Picking one crystal from crystals of space group I4/mmm that contain nitrogen by its density

The question is which of 12 crystals of space group I4/mmm that contain nitrogen reaches a density of 2.0 g/cm³, within 0.3 g/cm³. Candidates are calculated one after another using PBE in VASP 6.6.1. The table gives the mean atomic mass of each candidate, known in advance.

| candidate | mean atomic mass (u) |
|---|---|
| ZrTa2N4 | 72.74 |
| ZnGe2N2 | 47.73 |
| Ho2Sb2N | 117.48 |
| Hf3AlN4 | 77.31 |
| MgZr2N2 | 46.95 |
| YAl3N4 | 28.23 |
| Li2MoN2 | 27.57 |
| ZnPb2N2 | 101.56 |
| Mg5SiN2 | 22.20 |
| W2BiN4 | 90.38 |
| ZnSn2N2 | 66.16 |
| HfAl3N4 | 39.43 |

Earlier results for crystals of space group I4/mmm that contain nitrogen show that those with a higher mean atomic mass mostly have a higher density. This guides the choice. Starting with ZnPb2N2: 8.7 g/cm³. The value lies above the target. A lower mean atomic mass is called for, and HfAl3N4, at 39.43 u, gives 6.8 g/cm³. Since the value is too high, Mg5SiN2 is tried next for its lower mean atomic mass of 22.20 u. It gives 2.1 g/cm³. Close enough to 2.0 g/cm³, so this crystal is the one looked for.